The question here is at which biaxial strain in the (0001) plane the density of ZnCo3Si5 (P3m1) reaches 5.217 g/cm³, within 0.008 g/cm³. We answer it with PBE calculations in VASP. The available settings are limited to 0, +1.2, +2.4 and +3.6 %.

Starting at 0 %, the result is 5.336 g/cm³. Our current value is too high, and stretching a crystal usually lowers its density. The search therefore moves to +2.4 %, which gives 5.220 g/cm³. This is close enough to the target, and no further runs are needed.